At which strain along [0001] under uniaxial stress does the volume per atom of Zr5Ge3 (P6_3/mcm) reach 19.440 Å³, within 0.020 Å³? PBEsol calculations in VASP 6.6.1 answer this. Only 0, +1, +2 and +3 % are available as settings for the runs.

A first run at 0 % returns 19.310 Å³.

We know that stretching a crystal usually gives it more volume. With the current value too low, this points to +2 %, which yields 19.577 Å³.

A linear estimate puts the target at about +1.0 %. The closest available setting is +1 %, which yields 19.443 Å³.

We accept this result, since it falls within the tolerance around the target 19.440 Å³. The search ends after three runs.

Here are all the runs from the steps above, listed in the order in which they run.

| strain (%) | volume per atom (Å³) |
|---|---|
| 0 | 19.310 |
| 2 | 19.577 |
| 1 | 19.443 |